Share of B replaced by Al as a handle on the density of GaBP2 (R3m)

The goal is a density of 3.329 g/cm³, within 0.030 g/cm³, for GaBP2 (R3m). The setting to adjust is the share of B replaced by Al, and each run uses PBE in VASP 6.6.1. The settings that can be run are 0, 33.3, 66.7 and 100 %, and nothing in between.

Starting at 33.3 %, the result is 3.513 g/cm³. With the result above the target and only one run done, the direction is unclear. A run at 0 % gives 3.677 g/cm³. A straight line through the last two runs reaches the target at about 71 %. The nearest available setting is 66.7 %, which gives 3.336 g/cm³. Since this is within the tolerance, no further runs are needed. In total the search took three runs.